The task is to find a crystal with a maximum zone-centre phonon frequency without LO shift of 181 cm⁻¹, within 30 cm⁻¹, among 9 crystals of space group I4/mcm. The maximum zone-centre phonon frequency without LO shift of each candidate is computed separately with SevenNet-0 in SevenNet.

For each candidate, the mean nearest-neighbour distance from earlier calculations is:

| candidate | mean nearest-neighbour distance (Å) |
|---|---|
| ScAlO3 | 1.931 |
| V2Co | 2.406 |
| ZnSnO3 | 2.088 |
| In2Co | 2.705 |
| KTlF4 | 2.252 |
| CdPbTe2 | 3.053 |
| PdSi2 | 2.417 |
| LaAlO3 | 2.042 |
| YAlO3 | 1.983 |

Among crystals of space group I4/mcm, a larger mean nearest-neighbour distance mostly goes with a lower maximum zone-centre phonon frequency without LO shift, according to earlier results. The search uses this rule. The first run concerns PdSi2 and gives 404 cm⁻¹. The result exceeds the target. We therefore choose In2Co, whose mean nearest-neighbour distance is larger (2.705 Å), and obtain 213 cm⁻¹. This result is too high. A crystal with a larger mean nearest-neighbour distance is tried next. That is CdPbTe2, with a mean nearest-neighbour distance of 3.053 Å. It gives 141 cm⁻¹. After three runs, the interval for mean nearest-neighbour distance has narrowed to 2.705 Å to 3.053 Å. This follows from the results and from the rule used to choose each candidate. Since no untried candidate lies in the interval, no further run is made. The closest value found was 213 cm⁻¹, obtained for In2Co.